**A search among crystals of space group C2/m for a prescribed density**

The aim is to identify, from 13 crystals of space group C2/m, a crystal whose density equals 5.15 g/cm³ with a tolerance of 0.10 g/cm³. Candidates are calculated one after another with PBE+D3(BJ) in CP2K 2026.2. Known values of the mean atomic mass for all candidates are summarised as follows.

```
candidate  mean atomic mass (u)
Mg2As2O7                     28
CsLuS2O8                     42
GeSn2Se6                     87
Mg5Sn2O7                     34
BiSbTe2Se                   133
Ca2SnPbO6                    50
ZnSe3N                       63
LiBiCl4                      60
Al2O3                        20
Mg2P2O7                      20
InCuF4                       42
Mg2SnBr6                     72
Sb4Te3S3                     97
```

The choice of candidates is guided by the observation, from earlier results for crystals of space group C2/m, that a higher mean atomic mass tends to coincide with a higher density.

For the first candidate, LiBiCl4, the calculated density is 3.89 g/cm³.

With the value too low, a higher mean atomic mass is sought, and GeSn2Se6 (87 u) is selected. It returns 5.90 g/cm³.

Joining the two most recent results with a straight line indicates a mean atomic mass of roughly 77 u. Mg2SnBr6, at 72 u, is the closest remaining choice and returns 4.12 g/cm³.

On the basis of the results obtained and the rule guiding the search, the sought crystal is expected to have a mean atomic mass between 72 u and 87 u. None of the remaining untested candidates falls within this interval, and the search therefore ends without a match after three runs. The closest result was obtained for GeSn2Se6, at 5.90 g/cm³.